One of 13 crystals of three elements with a band gap of 0.87 eV, within a tolerance of 0.20 eV, is sought. The candidates are calculated in turn with HSE06@PBE, using GPAW. The crystal structures had been relaxed beforehand with PBE.

For all candidates the mean atomic mass is known in advance. The values are given in the following table.

\begin{tabular}{lrr}
\hline
candidate & structure & mean atomic mass (u) \\
\hline
GaAlN2 & I4\_1/amd & 31 \\
Mg3ZnO4 & I4/mmm & 25 \\
CaBeS4 & P2\_1/c & 30 \\
GaBO3 & R-3c & 26 \\
ZrWO5 & Pmm2 & 51 \\
ZnBe5O6 & Cm & 17 \\
LiInO2 & P-6m2 & 38 \\
TaNbO5 & Pm & 51 \\
AlInS3 & R3c & 48 \\
Al3As2N & I-4m2 & 41 \\
AlB4Sb5 & Imm2 & 68 \\
NaBS2 & R3m & 24 \\
GaInS3 & R32 & 56 \\
\hline
\end{tabular}

For crystals of three elements, a higher mean atomic mass has mostly been found to go with a smaller band gap in earlier results, and the choice of the next candidate is guided accordingly.

The calculation is first performed for ZrWO5, yielding a band gap of 2.90 eV. To lower the result, a crystal with a higher mean atomic mass is required, and AlB4Sb5, with 68 u, is selected. It gives 0.66 eV. To raise the result, a crystal with a lower mean atomic mass is required, and GaInS3, with 56 u, is selected. It gives 0.99 eV. The result lies within the tolerance of the target, so this is the crystal that was looked for, and the search is concluded after three runs.